## Which of the crystals that contain arsenic has the density of states near the Fermi level we want

Which of these 8 crystals that contain arsenic has a density of states near the Fermi level of 0.445 states/eV per atom, within 0.020 states/eV per atom? We find out by running PBEsol in Quantum ESPRESSO 7.5 on one candidate at a time.

The table below collects the mean nearest-neighbour distance of each candidate, as earlier calculations give it.

| candidate | structure | mean nearest-neighbour distance (Å) |
|---|---|---|
| AlGa2AsN4 | P-42m | 1.95 |
| Ni6BAs2 | P-62m | 2.22 |
| Al2GaAsN2 | I-4m2 | 2.03 |
| MnAs | Pnma | 2.33 |
| PbAs | WC type | 3.24 |
| Al3GaAs2N2 | R3m | 2.07 |
| NbAs | WC type | 2.61 |
| Zn6As3P | R-3m | 2.46 |

Here the mean nearest-neighbour distance helps us. For crystals that contain arsenic, earlier results show that a larger mean nearest-neighbour distance mostly means a higher density of states near the Fermi level, so we pick candidates accordingly.

We begin with Al2GaAsN2 and get 0.151 states/eV per atom. Too low. We move to a larger mean nearest-neighbour distance and take NbAs, whose mean nearest-neighbour distance is 2.61 Å. It gives 0.197 states/eV per atom. Since we're below the target, we try PbAs, with its larger mean nearest-neighbour distance of 3.24 Å. It gives 0.592 states/eV per atom. So here is where the search ends. The results so far and the rule we follow put the mean nearest-neighbour distance we want between 2.61 Å and 3.24 Å, but none of the untried candidates falls in that window. The closest we get is PbAs's, at 0.592 states/eV per atom.